For TiNbSi4 (C2/m), the biaxial strain in the (001) plane that gives a mean nearest-neighbour distance of 2.510 Å within 0.001 Å is determined with MACE-MPA-0, using MACE 0.3.16. Runs are possible only at the following settings: -1.5, 0, +1.5 and +3 %.

The search is started at 0 %, where 2.501 Å is obtained.

The value obtained so far is too low. Since stretching a crystal usually moves its atoms apart, +3 % was run next, and 2.520 Å was obtained.

A straight line through the last two runs reaches the target at about +1.4 %. The nearest available setting, +1.5 %, gives 2.510 Å.

This lies within the tolerance of the target, and the search is stopped here.